# Matching a wanted maximum atomic spin moment across crystals that contain germanium

This workflow searches 11 crystals that contain germanium for one whose maximum atomic spin moment equals 1.709 μB to within 0.200 μB, calculating candidates one after another with PBEsol in VASP 6.6.1. Earlier calculations already provide the mean nearest-neighbour distance for every candidate, and these values are collected in the following table.

```
candidate     structure  mean nearest-neighbour distance (Å)
V2Ni6Si3Ge         P3m1                               2.3762
EuNiGe3            I4mm                               2.4802
Mn3Ge        Cu3Au type                               2.5410
NiPd2Pt2Ge         Pmmm                               2.4746
GdYGe2             Amm2                               2.8022
Mn3Fe6Si2Ge        Immm                               2.3825
Co5Ni2SiGe3       P-6m2                               2.3023
Mn2ZnNi4Ge         C2/m                               2.4845
CoNi3PtGe          P3m1                               2.3846
EuGe2         CdI2 type                               2.6995
ScFeGe            P-62m                               2.5417
```

The choice is guided by earlier results for crystals that contain germanium, where the maximum atomic spin moment is mostly larger when the mean nearest-neighbour distance is larger.

The first candidate is NiPd2Pt2Ge, whose maximum atomic spin moment comes out as 0.641 μB. This is too low, so the next candidate should have a larger mean nearest-neighbour distance. The choice is Mn3Ge, whose mean nearest-neighbour distance is 2.5410 Å, and it gives 1.672 μB. Since the result lies within the tolerance around the target of 1.709 μB, this crystal is the one sought, and the search is complete.